The question is which of 9 crystals that contain carbon comes within 7.00 GPa of an elastic constant C44 of 80.91 GPa. Calculations with PET-OMAD-S in UPET 0.3.1 check one candidate at a time. The table lists the formation energy of every candidate, taken from earlier calculations.

| candidate | structure | formation energy (eV/atom) |
|---|---|---|
| HfTiWC3 | P3m1 | -0.67 |
| Zr3PC | R3c | -0.90 |
| Ta3SiC2 | P6_3/mmc | -0.63 |
| Ge7C | P3m1 | 0.32 |
| W2SiC | P4/mmm | 0.82 |
| WSiC2 | P-4m2 | 0.28 |
| VWC | I-4m2 | -0.21 |
| Sc2AlC2 | I4/mmm | -0.46 |
| Ta3VW2C6 | P-6 | -0.04 |

The choice follows a trend seen in earlier results for crystals that contain carbon. Those with a higher formation energy mostly have a lower elastic constant C44.

The first calculation treats WSiC2 and yields 0.64 GPa. The result stays under the target. The next candidate, Sc2AlC2, has a lower formation energy (-0.46 eV/atom) and gives 85.09 GPa. The value falls within the tolerance, which makes this the crystal the search looks for.